For ZnSnP2 (I-42d), we look for the biaxial strain in the (001) plane that gives a basal-plane lattice thermal conductivity at 300 K of 39.1 W/(m K) within 0.2 W/(m K). The basal-plane lattice thermal conductivity at 300 K is calculated with PET-OMat-S+D3(BJ), using UPET. The available settings are -1, 0, +1 and +2 %. Values between them cannot be run.

We start at +2 %. The result is 34.8 W/(m K). The result of the first run, made at the edge of the range of settings, was below the target. This leaves settings on one side only. Of these, 0 % is run next, with the result 39.0 W/(m K). This lies within the tolerance around the target, and the search is complete after two runs.